Calculations with PBE in VASP are used to find the pressure at which the product of resistivity and mean free path of Y (hcp) matches 9.2 ×10⁻¹⁶ Ω m², with a tolerance of 0.1 ×10⁻¹⁶ Ω m². Runs were possible at 0, 2, 4 and 8 GPa only, and the discussion below is confined to these settings.

Beginning at 8 GPa, the first run returns 8.5 ×10⁻¹⁶ Ω m². With the initial run placed at the end of the range and its result lying below the target, every remaining candidate setting lies on a single side. Of these, 4 GPa is taken next, and it gives 9.2 ×10⁻¹⁶ Ω m². This lies within the tolerance, and the search therefore ends after two runs.